The aim is to find, among 12 films that contain fluorine, one with an ionisation energy of 11.0 eV to within 0.1 eV. Candidates are calculated one after another using HSE06@PBE in GPAW. The crystal structures were relaxed beforehand with r2SCAN. Earlier calculations give the band gap of each candidate, as listed below.

| candidate | crystal structure | film | band gap (eV) |
|---|---|---|---|
| NaMgF3(001) | Pnma | 10.7 Å | 8.155 |
| RbAsF6(11-20) | R-3 | 7.6 Å | 8.231 |
| AgHF2(11-20) | R-3m | 9.2 Å | 3.844 |
| LuF3(11-20) | P-3m1 | 7.7 Å | 9.203 |
| NaBF4(001) | Cmcm | 3.5 Å | 9.636 |
| SrF2(110) | fluorite | 12.2 Å | 7.470 |
| CaF2(111) | fluorite | 12.6 Å | 8.775 |
| RbF(001) | rock salt | 14.4 Å | 6.818 |
| BaCdSbF(100) | P4/nmm | 6.8 Å | 0.923 |
| LiF(110) | rock salt | 10.1 Å | 8.041 |
| CaZnF4(001) | I4_1/a | 11.0 Å | 7.493 |
| Si2Ge2F(0001) | – | 13 Å, H-capped, F at the surface | 1.148 |

Among films that contain fluorine, a larger band gap has mostly gone with a higher ionisation energy in earlier results. The choice of candidate follows this.

The search starts with SrF2(110), whose ionisation energy is found to be 8.3 eV. Since the result falls short of the target, the next candidate is NaBF4(001), with a larger band gap of 9.636 eV. Its result is 11.0 eV. In total two runs were needed to find the crystal that was looked for.